# Choosing among crystals that contain arsenic by their formation energies

Which of 9 crystals that contain arsenic has a formation energy of −0.12 eV/atom, within 0.01 eV/atom? The formation energy is calculated with SCAN+rVV10 in VASP, one candidate at a time. The table below lists the mean nearest-neighbour distance of every candidate, taken from earlier calculations.

| candidate | mean nearest-neighbour distance (Å) |
|---|---|
| Al3AsP2 (I-4m2) | 2.38 |
| Mg2GeSnAs4 (I-4) | 2.50 |
| Ga3InAs4 (P-43m) | 2.48 |
| Mg2GeSnAs2P2 (C2) | 2.44 |
| AsS (NiAs type) | 2.67 |
| Al3CuAs2Te2 (P-4m2) | 2.49 |
| In4SbAs2P (P-42m) | 2.62 |
| In4Bi3As (P-43m) | 2.76 |
| In4BiAs3 (P-43m) | 2.68 |

Among crystals that contain arsenic, a larger mean nearest-neighbour distance mostly goes with a higher formation energy, according to earlier results. We use this to choose the next candidate.

For the first candidate, Al3AsP2, the calculation gives −0.68 eV/atom. Since the value is too low, we choose In4BiAs3, whose mean nearest-neighbour distance is larger, at 2.68 Å. Its result is −0.20 eV/atom. From a straight line through the two latest results, we expect the target near a mean nearest-neighbour distance of 2.73 Å. The nearest remaining candidate is In4Bi3As, with 2.76 Å, which gives −0.09 eV/atom. To summarize the outcome: the wanted crystal should have a mean nearest-neighbour distance between 2.68 Å and 2.76 Å, judging by the results and by the rule used throughout. None of the untried candidates lies there, so the search stops without a match. For reference, the closest value is −0.09 eV/atom, found for In4Bi3As.